The aim here is to find the biaxial strain in the (0001) plane at which Si3Sn (P3m1) has a volume per atom of 22.66 Å³, to within 0.04 Å³, using PBEsol in Quantum ESPRESSO. Runs can be carried out at -2.4, -1.6, -0.8 and 0 % but not in between or beyond these settings.

The search begins at -2.4 %, with a result of 22.36 Å³. It is well established that stretching a crystal usually gives it more volume. With the current value too low, the sensible next choice is -1.6 %, and it yields 22.65 Å³. With the result inside the tolerance around the target of 22.66 Å³, the search is complete.